## Selecting, from crystals that contain germanium, a crystal of given elastic constant C11

Calculations with PET-OMat-S in UPET 0.3.1 are used to find, among 15 crystals that contain germanium, a crystal with an elastic constant C11 of 116.8 GPa, within 20.0 GPa. The candidates are treated one at a time.

Earlier calculations provide the mean nearest-neighbour distance for every candidate. These values are collected below.

\begin{tabular}{lrr}
\hline
candidate & structure & mean nearest-neighbour distance (Å) \\
\hline
Y2AgGe2 & P4/mbm & 2.762 \\
GeC7 & P-43m & 1.655 \\
GeC3 & P-4m2 & 1.731 \\
Mo6Si2Ge & P-62m & 2.572 \\
SrZnCuGe2 & I-4m2 & 2.702 \\
Zr3Ag4Ge2 & P-62m & 2.723 \\
Fe2Co3Ge & P-3m1 & 2.455 \\
Co6SiGe2 & P-6 & 2.379 \\
Pt4GeSe5 & R-3m & 2.648 \\
GeSn5N8 & R-3m & 2.103 \\
VCo6Ge6 & P6/mmm & 2.436 \\
SiGe & R3 & 2.408 \\
GeSnC14 & P-42m & 1.682 \\
Ti3Pd3Si2Ge & P-62m & 2.527 \\
GeSe2 & I-42d & 2.401 \\
\hline
\end{tabular}

For crystals that contain germanium, previous results suggest that the mean nearest-neighbour distance and the elastic constant C11 tend to move in opposite directions: those with a larger mean nearest-neighbour distance mostly have a lower elastic constant C11. This serves as a guide in the present search. The calculation for GeC7, taken first, gives 640.3 GPa. This value is too high, so a crystal with a larger mean nearest-neighbour distance is considered next: Y2AgGe2, whose mean nearest-neighbour distance is 2.762 Å. It gives 115.2 GPa. This crystal is therefore the one that was sought, and the search ends after two runs.